For KLaZrSnO6 (I-4), I look for the biaxial strain in the (110) plane at which the in-plane stress comes to 3.1 GPa, within 0.6 GPa, using CHGNet 0.3.0 in the chgnet package. I can run the calculations at -2, -1, +1 and +2 % and at no other settings.

Starting at −1 %, I get a value of −2.8 GPa.

So far the value comes out too low. I choose +2 % next because more stretching needs more tensile stress, and it gives 5.1 GPa.

Going by a straight line through the last two points, the target lies at about +1.2 %. So I take +1 %, the nearest setting, which gives 2.7 GPa.

That is within the tolerance, and the search stops here.